## Searching over biaxial strain in the (001) plane for a target band gap in Na2WO4 (spinel)

I looked for the biaxial strain in the (001) plane at which Na2WO4 (spinel) has a band gap of 4.859 eV, allowing 0.007 eV either way, and used PBE in Quantum ESPRESSO for every run. Runs can be done at 0, +0.8, +1.6 and +2.4 % and at no other setting.

The search began at 0 %, with a result of 4.952 eV. Starting from the extreme setting gave a result above the target, so there was only one direction left to go. I moved to +1.6 %, and the result was 4.855 eV. Since this lies within the tolerance, no further runs were needed. The search took two runs in total. Exactly 4.859 eV would be reached at about +1.534 %, by interpolation between the runs.